For Ba2Sn3PbO9 (P4/mmm), the question is which pressure gives a minimum direct gap of 3.3 eV, to within 0.1 eV. It is answered with mBJ calculations in VASP 6.6.1. Structures come from an earlier relaxation with r2SCAN. The available settings are limited to 0, 2.5, 5, 7.5 and 10 GPa.

The search starts at 10 GPa, which gives 3.9 eV. The search began at one end of the range, where the value came out too high. Moving to the only side left, 7.5 GPa gives 3.8 eV. Not yet far enough, so the search continues to 2.5 GPa, which gives 3.5 eV. The straight line through the two most recent runs meets the target at about -0.8 GPa. At 0 GPa, the nearest setting, the result is 3.3 eV. The result is close enough to the target, and no further runs are needed.

For reference, the runs are tabulated here in the sequence in which they were made.

| pressure (GPa) | minimum direct gap (eV) |
|---|---|
| 10 | 3.9 |
| 7.5 | 3.8 |
| 2.5 | 3.5 |
| 0 | 3.3 |